For Si3SnO8 (C2), the density is to be brought to 3.007 g/cm³, within 0.020 g/cm³, by choosing the biaxial strain in the (001) plane. Calculations with rigid-ion Morse in LAMMPS 22 Jul 2025 at different settings settle the question. Calculations are available only at -1.5, 0, +1.5 and +3 %, so the answer has to be chosen from among these settings.

The first run, at 0 %, gives 3.100 g/cm³. We know that stretching a crystal usually lowers its density. With the value so far too high, this tells us to continue with +1.5 %, and that run yields 2.995 g/cm³. The result agrees with 3.007 g/cm³ to within the tolerance, and no further runs are needed.